# Determination of the share of Pb replaced by Ge that yields a target lattice parameter a in SnPb3Se4 (Pm-3m)

For SnPb3Se4 (Pm-3m), the share of Pb replaced by Ge is sought that yields a lattice parameter a of 6.06 Å, with a tolerance of 0.02 Å. Answers are obtained from MACE-MPA-0 calculations carried out with MACE 0.3.16. Calculations could be carried out only at 0, 33.3, 66.7 and 100 %.

A first calculation is made at 0 %, giving 6.19 Å. A result that is too high at the outermost setting leaves only one direction open. The subsequent run therefore used 66.7 %, for which the value was 5.93 Å. The straight line through the preceding two runs meets the target at roughly 33 %. At the nearest available setting, 33.3 %, the result is 6.07 Å. This value lies within the tolerance, and the search therefore ends after three runs.